At which biaxial strain in the (0001) plane does the mean nearest-neighbour distance of WSeS (R3m) reach 2.456 Å, within 0.001 Å? Calculations with PBE+D3(BJ) in GPAW 26.7.0 answer this. The available settings are limited to -0.75, 0, +0.75 and +1.5 %.

Starting at 0 % gives 2.451 Å.

So far the result is too low, and because stretching a crystal usually moves its atoms apart, the search moves to +0.75 %: 2.456 Å. The result is within the tolerance, and the search stops.